Among 12 crystals that contain phosphorus, I searched for one whose effective electron mass is 0.56 mₑ to within 0.02 mₑ. Each candidate was calculated separately with r2SCAN in the unnamed code. Earlier calculations provide the band gap for all candidates. I list them here.

| candidate | band gap (eV) |
|---|---|
| AlGa3B2P6 (Cm) | 1.2 |
| BPO4 (I-4) | 8.3 |
| Al7Sb2As4P (R3m) | 0.9 |
| Al6Sb3As2P (P31m) | 0.8 |
| Al2InAsP2 (P3m1) | 1.7 |
| AlGa4Sb3AsP (P1) | 0.8 |
| BiPO4 (Cmcm) | 4.4 |
| AlGa2In3As3P3 (P31m) | 0.7 |
| Al2Ga4AsP5 (Pmm2) | 1.8 |
| Al6Sb3AsP2 (P31m) | 0.8 |
| Ga2CuPS2 (I-4m2) | 0.8 |
| AlGa2SbP2 (Imm2) | 1.1 |

I guide the choice by a trend seen in earlier results for crystals that contain phosphorus: those with a larger band gap mostly have a larger effective electron mass.

I started with Al6Sb3As2P and obtained 0.15 mₑ. Since the value falls short of the target, I took BiPO4, whose band gap is larger at 4.4 eV. The result was 0.57 mₑ. That matches the target of 0.56 mₑ within the tolerance, so this is the crystal I was after.